Here is a search problem. For TaNbP2 (Imm2), at which strain along [100] under uniaxial stress does the uniaxial stress come to −2.3 GPa within 0.2 GPa? The runs use PBE in the unnamed code. Only the settings -1, -0.5, +0.5 and +1 % are open to us, so we work with these.

Run one is at −0.5 % and yields −1.2 GPa. With the result too high, we use a piece of physics: more stretching needs more tensile stress. That puts the next setting at −1 %, and the calculation gives −2.4 GPa. That is close enough to the target of −2.3 GPa, and we can stop.